# Which of the crystals of space group Pm-3m has the Young's modulus we need

To find a crystal with a Young's modulus of 81 GPa (within 6 GPa) among 10 crystals of space group Pm-3m, I ran MACE-MPA-0 calculations in MACE, one candidate after another. The table below gives the mean nearest-neighbour distance for each candidate, taken from earlier calculations.

```json
[
  {"candidate": "LiAg2Sn", "mean nearest-neighbour distance (Å)": 2.777},
  {"candidate": "Sc4C3N", "mean nearest-neighbour distance (Å)": 2.327},
  {"candidate": "Cr3InN", "mean nearest-neighbour distance (Å)": 2.128},
  {"candidate": "La3MgO", "mean nearest-neighbour distance (Å)": 2.760},
  {"candidate": "Ca3CO", "mean nearest-neighbour distance (Å)": 2.483},
  {"candidate": "As", "mean nearest-neighbour distance (Å)": 2.725},
  {"candidate": "SnPb3Te4", "mean nearest-neighbour distance (Å)": 3.263},
  {"candidate": "Ni2AuSn", "mean nearest-neighbour distance (Å)": 2.657},
  {"candidate": "Li3InB", "mean nearest-neighbour distance (Å)": 2.348},
  {"candidate": "Mg3CdO4", "mean nearest-neighbour distance (Å)": 2.221}
]
```

Among crystals of space group Pm-3m, a larger mean nearest-neighbour distance usually goes with a lower Young's modulus, at least in earlier results. That steered which candidates I picked.

The first candidate was Sc4C3N, with a Young's modulus of 198 GPa.

Too high, so I moved to a crystal with a larger mean nearest-neighbour distance, namely LiAg2Sn (2.777 Å), which gave 42 GPa.

A straight line through the last two results puts the target at a mean nearest-neighbour distance of about 2.665 Å. Of those left, Ni2AuSn comes nearest with 2.657 Å, and it gave 86 GPa.

This crystal fits the target, so no further candidates needed checking.